## Among crystals of two elements, a crystal with the wanted maximum atomic spin moment

The task is to find, among 11 crystals of two elements, a crystal whose maximum atomic spin moment lies within 0.1 μB of 4.1 μB. Candidates are calculated one after the other with PBE in FLEUR MaX-R8.1. Earlier calculations provide the density of states near the Fermi level for every candidate, as listed in the table.

| candidate | structure | DOS within 0.2 eV of the Fermi level (states/eV per atom) |
|---|---|---|
| Fe7Ni | Cmmm | 1.0 |
| MnAu4 | I4/m | 0.3 |
| MnAu2 | I4/mmm | 0.3 |
| CrTe | rock salt | 0.4 |
| FeAu7 | Im-3m | 0.8 |
| FePd3 | I4/mmm | 0.7 |
| MnFe3 | P4/mmm | 1.1 |
| Co3Cu2 | Immm | 1.0 |
| Co2Ir | I4/mmm | 1.4 |
| Ni3Cu | R-3m | 1.4 |
| AlCo3 | P-6m2 | 0.8 |

Since earlier results for crystals of two elements show that those with a higher density of states near the Fermi level mostly have a smaller maximum atomic spin moment, the density of states near the Fermi level of each candidate offered a guide to where its maximum atomic spin moment would lie.

The search starts with FeAu7, which gives a maximum atomic spin moment of 3.1 μB. The result is too low. Turning to a lower density of states near the Fermi level, the next candidate is CrTe (0.4 states/eV per atom), which gives 3.8 μB. With the value too low, a candidate with a lower density of states near the Fermi level follows. MnAu4, whose density of states near the Fermi level is 0.3 states/eV per atom, gives 4.1 μB. With this, the search has found the crystal it was looking for after three runs.